Which of 11 crystals with the rutile structure has a lattice parameter a of 3.8027 Å, within 0.0800 Å? Candidates are run in turn with r2SCAN in GPAW 26.7.0.

Values of mean atomic mass, available for all candidates, are given in the following table.

\begin{tabular}{lr}
\hline
candidate & mean atomic mass (u) \\
\hline
CaCl2 & 37.0 \\
RuO2 & 44.4 \\
PbO2 & 79.7 \\
TiO2 & 26.6 \\
CaBr2 & 66.6 \\
CaC2 & 21.4 \\
RuSe2 & 86.3 \\
IrSe2 & 116.7 \\
BeH2 & 3.7 \\
RuS2 & 55.1 \\
CdCl2 & 61.1 \\
\hline
\end{tabular}

Guiding rule, from earlier results for crystals with the rutile structure: the mean atomic mass and the lattice parameter a mostly rise together, so a higher mean atomic mass points to a larger lattice parameter a. First candidate: CaBr2. Calculated lattice parameter a: 6.8113 Å. Too high. Moving to a lower mean atomic mass, BeH2 (3.7 u) is calculated and yields 3.8392 Å. This is the crystal that was looked for, and the search ends.